Locating a crystal of required effective hole mass among crystals that contain tellurium

Among 10 crystals that contain tellurium we look for a crystal whose effective hole mass is 0.15 mₑ to within 0.03 mₑ. Each candidate is calculated separately with r2SCAN, using the unnamed plane-wave code.

Earlier calculations give the following values of minimum direct gap for the candidates.

```json
[
  {"candidate": "Al4CdAs4Te", "structure": "R3m", "minimum direct gap (eV)": 1.3},
  {"candidate": "GaCuTe2", "structure": "I-42d", "minimum direct gap (eV)": 0.7},
  {"candidate": "Ga2Cu2Te3S", "structure": "C2", "minimum direct gap (eV)": 0.8},
  {"candidate": "Mg2Pb2TeSe3", "structure": "P3m1", "minimum direct gap (eV)": 2.0},
  {"candidate": "In2Ag2TeSe3", "structure": "C2", "minimum direct gap (eV)": 0.4},
  {"candidate": "MgZn4Te5", "structure": "I-4m2", "minimum direct gap (eV)": 1.9},
  {"candidate": "BaLiScTeO6", "structure": "F-43m", "minimum direct gap (eV)": 1.8},
  {"candidate": "ZnBeTe2", "structure": "Pmc2_1", "minimum direct gap (eV)": 2.3},
  {"candidate": "TeSeO6", "structure": "R-3", "minimum direct gap (eV)": 1.6},
  {"candidate": "Zn3Te2S", "structure": "P3m1", "minimum direct gap (eV)": 0.9}
]
```

Among crystals that contain tellurium, earlier results show a common trend: the larger the minimum direct gap, the larger the effective hole mass, in most cases. This trend directs the search. We start with Al4CdAs4Te, which gives 0.39 mₑ. Since the value exceeds the target, we turn to a crystal with a smaller minimum direct gap, Ga2Cu2Te3S (0.8 eV). Its result is 0.24 mₑ. Linear estimate from the last two results: the target should lie at a minimum direct gap near 0.5 eV. The closest remaining candidate is In2Ag2TeSe3, with 0.4 eV. Its result is 0.16 mₑ. Its result lies within the tolerance, so this is the crystal that was looked for.